For As (Pm-3m), the volume per atom giving a pressure of -2.9 GPa within 0.8 GPa is located with BLYP calculations in VASP 6.6.1. The settings available for runs are limited to 19.598, 19.764, 20.489, 21.38, 22.271, 23.162 and 24.943 Å³.

The calculation at 22.271 Å³ yields 0.3 GPa. It is known that a smaller volume means a higher pressure. With the current value too high, 23.162 Å³ was therefore chosen next, and -2.4 GPa was obtained. The target of -2.9 GPa is thus met within the tolerance, and the search is concluded after two runs.